Which of 11 crystals that contain aluminium has a band gap of 1.16 eV? A deviation of up to 0.10 eV is accepted. The band gap is computed with revPBE+D3(BJ) in VASP 6.6.1, for one crystal after another. Before these calculations, the structures had been relaxed with PBE.

The mean atomic mass of every candidate is already known and is listed below.

| candidate | structure | mean atomic mass (u) |
|---|---|---|
| Al2GaBN4 | Pm | 23.8 |
| AlBAs2 | R3m | 46.9 |
| AlInAs2 | R3m | 72.9 |
| NaLiAl2O4 | Pc | 18.5 |
| Al2GaSb3 | P3m1 | 81.5 |
| GaAlAs2 | R3m | 61.6 |
| AlP | zinc blende | 29.0 |
| CaAl2Ge2 | P-3m1 | 47.9 |
| AlCuTe2 | I-42d | 86.4 |
| Al5Cu3 | Pm | 40.7 |
| AlGaCu2O4 | P-3m1 | 36.0 |

For crystals that contain aluminium, earlier results show a trend. Where the mean atomic mass is higher, the band gap is mostly smaller. The choice of candidates follows this trend.

GaAlAs2 is calculated first. It gives 0.72 eV. The result lies below the target. The search moves to a lower mean atomic mass. The next candidate is CaAl2Ge2, with 47.9 u. It yields 0.00 eV. CaAl2Ge2 breaks the expected tendency. Its result is further from the target than before. The mean atomic mass is therefore not the only factor. Since the value is too low, the next crystal needs a lower mean atomic mass. AlP has a mean atomic mass of 29.0 u. Its calculated value is 1.69 eV. A straight line through the last two results puts the target at a mean atomic mass of about 34.9 u. Among the remaining candidates, AlGaCu2O4 comes nearest, at 36.0 u. It gives 1.24 eV. Its result matches the target of 1.16 eV within the tolerance. This crystal is the one sought.